**Screening crystals of space group P-6m2 for a given density**

The aim is to find, among 11 crystals of space group P-6m2, a crystal with a density of 7.28 g/cm³, to within 0.20 g/cm³. Each candidate is calculated in turn with PET-MAD-S 1.6 in UPET.

Each candidate's mean atomic mass is known in advance. The table gives it.

| candidate | mean atomic mass (u) |
|---|---|
| Zr6AlSiC4 | 54 |
| Na6BiSb | 59 |
| Mg14AlCd | 30 |
| ZrTi | 70 |
| Na6BiN | 45 |
| Nb4AlSiN2 | 57 |
| LaZnAg | 104 |
| TiNbSi2 | 49 |
| TiAlWC | 68 |
| Ca2Sc2As2C | 47 |
| LiScSe2 | 52 |

For crystals of space group P-6m2, earlier results show mean atomic mass and density mostly rising together: a higher mean atomic mass usually means a higher density. I pick candidates accordingly.

1. My first run is for ZrTi. The density is 5.63 g/cm³.
2. Below the target, so the next candidate should have a higher mean atomic mass. LaZnAg, at 104 u, gives 7.34 g/cm³.

This crystal meets the target, which ends the search after two runs.